**Hunting for a particular formation energy among crystals of space group Cm that contain phosphorus**

We look for a crystal with a formation energy of -0.508 eV/atom, within 0.030 eV/atom, among 13 crystals of space group Cm that contain phosphorus, calculating one candidate after another with PBEsol in GPAW.

The table that follows sets out the volume per atom for each candidate, taken from earlier calculations.

| candidate | volume per atom (Å³) |
|---|---|
| Ge4P2IBr | 22.53 |
| Al3AsP2 | 21.30 |
| Cd4Ge4As3P5 | 23.77 |
| TaNb3As2P2 | 16.32 |
| Ga4As3P | 22.39 |
| Ta2AsP | 16.29 |
| Au5PS4Cl2 | 22.07 |
| TaNb5As3P3 | 16.32 |
| AlIn2Sb2P | 29.16 |
| Ta4Nb2AsPC4 | 13.89 |
| Al6Sb2As3P | 24.41 |
| Al5As3P2 | 21.94 |
| In3SbAsP | 28.99 |

The choice is guided by what earlier results show for crystals of space group Cm that contain phosphorus: those with a larger volume per atom mostly also have a higher formation energy.

Beginning with Ge4P2IBr, we obtain a formation energy of -0.086 eV/atom. The last result is too high. Going to a smaller volume per atom means TaNb3As2P2, with 16.32 Å³, and its result is -0.903 eV/atom. To bring the value up, the next choice has a larger volume per atom: Au5PS4Cl2, at 22.07 Å³, giving -0.055 eV/atom. To bring the value down, the next choice has a smaller volume per atom: Al3AsP2, at 21.30 Å³, giving -0.525 eV/atom. This is the crystal being sought, so the search ends here.